**Searching among crystals of space group P-6m2 that contain iodine for a chosen density**

We now ask which of 14 crystals of space group P-6m2 that contain iodine has a density of 5.22 g/cm³, within 0.20 g/cm³. The density is calculated with rev-vdW-DF2 in VASP 6.6.1, one candidate at a time.

For every candidate the mean atomic mass is known in advance, as listed below.

| candidate | mean atomic mass (u) |
|---|---|
| ZnPbBiI | 152.1 |
| CrPI | 70.0 |
| TiWP2I2 | 91.2 |
| WPI | 113.9 |
| VMoP2I2 | 77.1 |
| VAsI | 84.3 |
| WMoP2I2 | 99.3 |
| ScInAsI | 90.4 |
| CrWP2I2 | 91.9 |
| WBiI | 173.2 |
| NbSbI | 113.9 |
| Al2PI | 53.0 |
| WMoAs2I2 | 113.9 |
| TaWP2I2 | 113.4 |

To choose among the candidates, we use a trend seen in earlier results for crystals of space group P-6m2 that contain iodine: those with a higher mean atomic mass mostly show a higher density.

For WBiI, the first crystal we calculate, the density is 11.29 g/cm³. Since the value is too high, the next candidate should have a lower mean atomic mass. We take VAsI, with 84.3 u, which gives 5.28 g/cm³. This is close enough to the target, so we have found the crystal in question.